ZrHf3O8 (Amm2): finding the biaxial strain in the (001) plane that gives the wanted band gap

This report tracks a search: we vary the biaxial strain in the (001) plane for ZrHf3O8 (Amm2) until its band gap reaches 4.0 eV within 0.1 eV, calculating with PBEsol in the unnamed plane-wave code. We restrict the search to 0, +1, +2 and +3 %, since the setup allows runs at these settings only.

We start at 0 % and get 4.4 eV. At the outermost setting the first run gives a value that is too high. The remaining candidates all lie on one side, and the next run, with +1 %, gives 4.2 eV. The last two runs define a straight line that meets the target at roughly +2.0 %. We take +2 %, the nearest available setting, and obtain 4.0 eV. That meets the tolerance, and the search for 4.0 eV ends here.

The next table summarizes all runs described above, in the order in which we carried them out.

```json
[
  {"strain (%)": 0, "band gap (eV)": 4.4},
  {"strain (%)": 1, "band gap (eV)": 4.2},
  {"strain (%)": 2, "band gap (eV)": 4.0}
]
```